The question is which of 16 crystals of three elements has a volume per atom of 10.933 Å³, within 0.600 Å³. I calculated the volume per atom for one candidate at a time, with PBE in VASP.

Each candidate's mean atomic mass is already available. I list them below.

| candidate | structure | mean atomic mass (u) |
|---|---|---|
| ZrCoSi | Pnma | 59.4 |
| PdPtTe4 | C2/m | 135.3 |
| NbBiO4 | I-4m2 | 61.0 |
| Cr3Mo3C4 | Amm2 | 49.2 |
| Pt8PI | P-4 | 171.9 |
| Y6V4Rh13 | Im-3m | 90.2 |
| HgZnTe2 | P4/mmm | 130.3 |
| WMoO6 | C2/m | 47.0 |
| CsKCl2 | P4/mmm | 60.7 |
| Ga2Ru3Sb2 | C2/m | 98.0 |
| Y5InFe5 | Cmcm | 76.2 |
| Nd3Mn20Ge6 | Fm-3m | 67.8 |
| Lu2HgS4 | spinel | 97.0 |
| Si2Ge3C7 | Cm | 29.8 |
| Hf2SnO6 | Immm | 63.5 |
| SrRuS3 | cubic perovskite | 57.0 |

Earlier results tell us something about crystals of three elements. When the mean atomic mass is higher, the volume per atom is mostly larger too. I relied on that.

1. The first candidate is PdPtTe4. Its volume per atom comes out as 25.503 Å³.
2. The value is too high. Next came NbBiO4, with a lower mean atomic mass of 61.0 u. That gives 16.086 Å³.
3. The result is above the target. I moved to a crystal with a lower mean atomic mass, Si2Ge3C7 with 29.8 u. It comes out at 11.121 Å³.

That settles it, after three runs in total.